A search over the strain along [001] under uniaxial stress for a target uniaxial stress in TiVCN (P4/mmm)

The aim is a uniaxial stress of -8.38 GPa for TiVCN (P4/mmm), within 0.70 GPa, by changing the strain along [001] under uniaxial stress. Each setting was calculated with GFN1-xTB, using tblite 0.8.0. Since the calculations can only be done at -2, -1, +1 and +2 %, the question really comes down to which of these settings gets closest.

The first run, at -1 %, gives -3.90 GPa.

The current result is too high, and more stretching needs more tensile stress. Putting those two together, the next setting to try was -2 %. It gave -8.37 GPa.

That is within the tolerance, so the search stops here.